Finding a target formation energy among crystals that contain zinc

Which of 8 crystals that contain zinc has a formation energy of -1.55 eV/atom, within 0.05 eV/atom? The formation energy is calculated for one candidate at a time, with PBEsol in Quantum ESPRESSO. The table below lists the mean nearest-neighbour distance of every candidate, taken from earlier calculations.

| candidate | mean nearest-neighbour distance (Å) |
|---|---|
| La2Zn2CoNi7 (P-6m2) | 2.496 |
| ZnCd4Se5 (I-4m2) | 2.583 |
| ZnCdGe2O6 (R3) | 1.930 |
| ZnF2 (P6_222) | 1.895 |
| Zn2SeS (Cm) | 2.347 |
| MgZn5S6 (P3m1) | 2.327 |
| ZnCdNi4O8 (F-43m) | 1.954 |
| MgZn5Te6 (Pmm2) | 2.639 |

Earlier results for crystals that contain zinc show that those with a larger mean nearest-neighbour distance mostly have a higher formation energy. This guides the choice of the next candidate.

For ZnCd4Se5, taken first, the result is -0.57 eV/atom.

Since the value lies above the target, ZnCdNi4O8 follows, with its smaller mean nearest-neighbour distance of 1.954 Å. It yields -0.95 eV/atom.

The result exceeds the target. The next candidate therefore has a smaller mean nearest-neighbour distance: ZnF2 (1.895 Å), which gives -2.15 eV/atom.

From the last two results, a linear estimate places the target near a mean nearest-neighbour distance of 1.924 Å. ZnCdGe2O6, with 1.930 Å, is the nearest candidate left and gives -1.58 eV/atom.

This agrees with the target of -1.55 eV/atom within the tolerance, which identifies the crystal sought after four runs.